At which pressure does the lattice parameter c of LuPO4 (I4_1/amd) reach 5.939 Å, within 0.007 Å? We answer this with calculations using PET-OMAD-S in UPET. Runs are available at 0, 5, 10 and 15 GPa and at no other settings.

Our starting point is 10 GPa, which gives 5.892 Å. The value so far is too low. We know that pressure usually shortens the lattice parameters, so the next setting to try is 0 GPa. It gives 5.987 Å. The straight line through our last two points crosses the target near 5.1 GPa. Running at 5 GPa, the closest setting, gives 5.942 Å. This lies within the tolerance, so we are done.

Below is the full list of runs from the steps above, kept in the order in which they were made.

| pressure (GPa) | c (Å) |
|---|---|
| 10 | 5.892 |
| 0 | 5.987 |
| 5 | 5.942 |